This search uses rev-vdW-DF2 in Quantum ESPRESSO to calculate the effective hole mass of 15 crystals that contain phosphorus, one at a time, until one comes to 1.504 mₑ within 0.090 mₑ. Each candidate's band gap is available from earlier work, summarised here:

| candidate | band gap (eV) |
|---|---|
| SiPbSbP (R3m) | 0.434 |
| GeP (C2/m) | 0.364 |
| Al2B4P3N3 (Amm2) | 0.614 |
| AgPO3 (R3m) | 1.193 |
| Ga2PF (R3m) | 0.823 |
| AlSiPS (P3m1) | 0.882 |
| Ga2PBr (R3m) | 1.262 |
| P2S3 (P2_1/c) | 2.002 |
| CdPSe3 (R-3) | 1.049 |
| AlB3PN3 (P-6m2) | 0.374 |
| AlBP2 (Pmm2) | 0.487 |
| LiPO3 (R3m) | 3.072 |
| P2S3 (Pnma) | 0.748 |
| B6PN5 (P-6m2) | 0.421 |
| GaBP2 (P-6m2) | 0.836 |

In earlier results for crystals that contain phosphorus, a larger effective hole mass mostly came with a larger band gap, so the band gap serves as a guide.

For the first candidate, SiPbSbP, the calculated effective hole mass is 0.324 mₑ.

The result is below the target. Moving to a larger band gap, we try Ga2PBr (1.262 eV), which gives 0.609 mₑ.

That is too low, so a crystal with a larger band gap is next: P2S3 (P2_1/c), whose band gap is 2.002 eV. It gives 1.203 mₑ.

Too low, so the next pick has a larger band gap. That is LiPO3, at 3.072 eV, and it comes out at 2.382 mₑ.

The results so far, together with the search rule, narrow the wanted band gap to between 2.002 eV and 3.072 eV. Unfortunately, no candidate left to try falls there, so the search ends here. The closest value we saw was 1.203 mₑ, for P2S3 (P2_1/c).